# Required share of Al replaced by Ga for a target transverse speed of sound in Al2O3 (R-3c)

This memo tracks a search on Al2O3 (R-3c). The share of Al replaced by Ga is varied until the transverse speed of sound is 3.8 km/s within 0.1 km/s. All runs use PET-OMAD-S in UPET. Runs are possible at 0, 25, 50, 75 and 100 % only.

Start at 0 %. Result: 6.2 km/s.

The first run used a setting at the end of the range. Its result was too high. Only settings on one side remain. The next run uses 50 %. It gives 4.8 km/s.

The last two points, joined by a straight line, hit the target near 86 %. Next run: 75 %. Result: 4.2 km/s.

A straight line through the last two runs reaches the target at about 92 %. The nearest available setting is 100 %. It gives 3.8 km/s.

This is within the tolerance. The search ends after four runs.